### Finding the biaxial strain in the (11-20) plane that gives NbMoSiC (R3m) a chosen density

For NbMoSiC (R3m), the question is which biaxial strain in the (11-20) plane brings the density to 7.198 g/cm³ within 0.010 g/cm³. Calculations with PET-MAD-S 1.6 in UPET were used to find out. For this part of the report, the only settings that could be modelled were -3.6, -2.4, -1.2 and 0 %.

At 0 %, the first calculation gives 7.041 g/cm³. It is known that stretching a crystal usually lowers its density. As the result up to this point was too low, this pointed towards −1.2 %, which gave 7.116 g/cm³. A linear estimate from the last two runs puts the target at roughly −2.5 %, so the next run was at −2.4 %, the closest setting available. It gives 7.194 g/cm³. This is within the tolerance, so the search ended here.